Calculations with LDA in VASP locate the share of Sc replaced by Al at which the heat capacity at 300 K of ScN (rock salt) comes to 18.68 J/(K·mol of atoms), accepting a deviation of 0.03 J/(K·mol of atoms). We compute this quantity only at 0, 50, 75 and 100 %.

At 75 %, the calculation yields 17.72 J/(K·mol of atoms).

This lies below the target, and one point cannot show how the value changes, so a second run follows at 50 %. It gives 18.67 J/(K·mol of atoms).

With this value inside the tolerance around the target of 18.68 J/(K·mol of atoms), the search concludes.